## Finding the share of Te replaced by Se that gives ZnBeTe2 (R3m) the wanted density

I ran r2SCAN in the unnamed code to find the share of Te replaced by Se at which ZnBeTe2 (R3m) reaches a density of 4.948 g/cm³. The tolerance was 0.030 g/cm³. The runs are limited to 0, 33.3, 50, 83.3 and 100 %.

At 0 %, the first result is 5.346 g/cm³. Since the first run already used a setting at the end of the range, there was nowhere to go but back. Its value had been too high. I moved to 50 %. That run gives 5.133 g/cm³. From the last two runs, a linear estimate gives about 93 %. The closest available choice is 100 %. The result there is 4.834 g/cm³. The linear estimate from the last two runs is about 81 %. I used 83.3 %, the closest setting, and got 4.939 g/cm³. That is close enough to the target of 4.948 g/cm³, and I stopped there.

Below are all the runs I just described, in the order they were made.

```
share replaced (%),density (g/cm³)
0,5.346
50,5.133
100,4.834
83.3,4.939
```